To find the thickness of a film with (100) faces at which HfO2 (Pca2_1) attains an electron affinity of 3.22 eV, within 0.01 eV, we performed a series of PW91 calculations with VASP. All calculations were performed on structures that had previously been relaxed with PBE. Since runs are possible only at 5.3, 7.9, 10.6 and 13.2 Å, the answer is restricted to these values.

The search started from 7.9 Å, which gives a value of 3.05 eV. This value is too low, and since a single run does not show in which direction to proceed, a second calculation was performed at 5.3 Å, giving 3.22 eV. This value lies within the tolerance, so the search was complete after two runs.